Exercise: tuning the volume per atom of Fe2CoNi (P-6m2) through the share of Fe replaced by Pd

The volume per atom of Fe2CoNi (P-6m2) depends on the share of Fe replaced by Pd. We look for the share of Fe replaced by Pd at which it equals 11.156 Å³, within 0.070 Å³. All runs use PET-OMat-S in UPET 0.3.1. The calculations are limited to the settings 0, 33.3, 50, 83.3 and 100 %.

The first run is at 83.3 %. It gives 13.015 Å³. We are above the target. To find the direction, we make a second run at 100 %. It yields 13.337 Å³. That step was in the wrong direction. We turn around and run at 33.3 %. It yields 11.390 Å³. We keep going in the same direction, to 0 %. The value there is 11.203 Å³. This is within the tolerance. The search ends here.